Search over biaxial strain in the (0001) plane for a wanted mean nearest-neighbour distance of MoP (WC type)

Calculations with PBE in Quantum ESPRESSO 7.5 were used to find the biaxial strain in the (0001) plane at which MoP (WC type) has a mean nearest-neighbour distance of 2.4903 Å, within 0.0020 Å. The settings at which runs are possible are limited to 0, +1.2, +2.4 and +3.6 %.

A value of 2.4591 Å was obtained from the first run, at 0 %. It is known that stretching a crystal usually moves its atoms apart. With the current value too low, the search was therefore moved to +1.2 %, where 2.4690 Å was found. From a straight line through the last two runs, the target is expected at about +3.8 %. The closest available setting is +3.6 %, and it gave 2.4895 Å. The target of 2.4903 Å is met within the tolerance, so no further runs were needed.